We searched for the biaxial strain in the (001) plane at which the in-plane stress of Cd6TeSe2S3 (Cm) equals -0.49 GPa to within 0.07 GPa. All runs used r2SCAN as implemented in the unnamed plane-wave code. Runs can be performed at -1, -0.5, +0.5 and +1 %, and at no other setting.

At -1 %, the first calculation gave -0.66 GPa.

So far the result is too low. It is known that more stretching needs more tensile stress. The search therefore moves to -0.5 %. There the value is -0.33 GPa. No available setting meets the tolerance. The results for -1 % and -0.5 %, two adjacent settings, lie on either side of -0.49 GPa. The better of these is -0.5 %, giving -0.33 GPa. Interpolating linearly between them, the target would be reached at about -0.74 %.